Calculations at the LDA level in CP2K 2026.2 are used here to find, one by one, which of 8 crystals of space group Immm has a Young's modulus of 407.2 GPa, within 10.0 GPa.

From earlier calculations, mean nearest-neighbour distance is already known for each candidate:

```
candidate,mean nearest-neighbour distance (Å)
Sn3Se2S,2.89
Sc2AlN3,2.11
Pb3Se2S,2.94
YSc2N3,2.24
Cd3Se2S,2.73
AlIn2N3,2.15
Ge3Se2S,2.70
SiGeSn2O8,1.84
```

For crystals of space group Immm, earlier results indicate that Young's modulus mostly falls where mean nearest-neighbour distance is larger. The search uses this to pick candidates.

The first candidate is YSc2N3, with a Young's modulus of 366.6 GPa. The value lies below the target. A candidate with a smaller mean nearest-neighbour distance is needed. Sc2AlN3, at 2.11 Å, gives 405.3 GPa. With this result the crystal that was looked for has been found.